## Finding a crystal with a chosen longitudinal speed of sound among crystals that contain tungsten

Using PET-MAD-S 1.6 in UPET 0.3.1, we calculate the longitudinal speed of sound of 8 crystals that contain tungsten one after the other until one of them comes within 0.06 km/s of 5.87 km/s. Earlier calculations provide the mean nearest-neighbour distance of every candidate, as summarized in the following table.

| candidate | mean nearest-neighbour distance (Å) |
|---|---|
| Hf3WSi2 (C2) | 2.6239 |
| HfRuWC (P-6m2) | 2.3164 |
| TiAlWC (R3m) | 2.2689 |
| W2MoC3 (R32) | 2.2006 |
| VW3CN3 (P3m1) | 2.1513 |
| ZrWSe4 (Pc) | 2.5777 |
| Ta2NbW3C5 (P1) | 2.1698 |
| WMoC (I-4m2) | 2.0542 |

In crystals that contain tungsten, as earlier results show, the longitudinal speed of sound mostly decreases as the mean nearest-neighbour distance becomes larger. This served as our guide in the search. First we calculate ZrWSe4 and obtain 4.25 km/s. The last result falls short, so we go to Ta2NbW3C5, where the mean nearest-neighbour distance is smaller (2.1698 Å). The calculation gives 5.90 km/s. That matches the target of 5.87 km/s, and the search stops after two runs.